The task is to find the pressure at which NbAu2 (P6/mmm) has a Fermi velocity of 7.00 ×10⁵ m/s, within 0.02 ×10⁵ m/s. For this, calculations are made with r2SCAN in the unnamed plane-wave code. It should be kept in mind that runs are possible at 0, 4, 8 and 12 GPa and at no other settings.

The search is started at 0 GPa, where 6.59 ×10⁵ m/s is obtained. A value that is too low was found at the first setting, which lies at the edge of the available range. All remaining candidates are on one side of it. 4 GPa is therefore chosen, and the result is 6.73 ×10⁵ m/s. A linear estimate from the last two runs puts the target at about 11.7 GPa. Since the nearest setting that can be used is 12 GPa, the next run is made there. It gives 7.00 ×10⁵ m/s. The target is therefore met within the tolerance, and the search ends here after three runs.